The biaxial strain in the (001) plane at which the volume per atom of Zn13Fe (C2/m) reaches 13.842 Å³, within 0.020 Å³, was determined by calculations with PET-OMAD-S in UPET. Calculations are restricted to the settings -0.8, 0, +0.8 and +1.6 %, and no others can be run.

First, a run at 0 % was made, giving 13.739 Å³. The run so far gave a value that is too low, and stretching a crystal usually gives it more volume. This points towards +0.8 %, which was run next and gave 13.854 Å³. At +0.8 %, the value of 13.854 Å³ meets the target. The search took two runs. From interpolation between the runs, about +0.717 % would be needed for exactly 13.842 Å³.